Ti2O3 (corundum), volume per atom. Want 10.14 Å³, within 0.01 Å³. Will scan pressure. PBEsol calculations in the unnamed plane-wave code. The available settings are 0, 0.7, 1.5 and 5 GPa. Nothing in between can be run.

Run 1, at 0 GPa, gives 10.17 Å³. So far the value is too high. We know that pressure lowers the volume per atom. That points to 0.7 GPa, which gives 10.14 Å³. This meets the target of 10.14 Å³. Done after two runs.